We now ask which of 8 crystals of space group I-42m that contain sulfur has a band gap of 2.05 eV, within 0.08 eV. The band gap is calculated with PBEsol in GPAW, one candidate at a time. The crystal structures were not relaxed with the same method. That step had already been done with r2SCAN. The following table shows the mean atomic mass for all candidates, taken as known.

```
candidate,mean atomic mass (u)
BeCd3S4,59
Na3AsS4,34
Cu2AgSbS4,61
Cu3BiS4,66
MgCd3S4,61
Cu2ZnSnS4,55
K3AsS4,40
Cu2HgSiS4,61
```

The choice is guided by what earlier results show for crystals of space group I-42m that contain sulfur. Within this group, a higher mean atomic mass mostly comes with a smaller band gap.

We start the search with Cu3BiS4 and obtain 0.00 eV. Since the value is too low, the next candidate should have a lower mean atomic mass. We take K3AsS4, with 40 u, which gives 2.08 eV. This is close enough to the target, so we have found the crystal in question.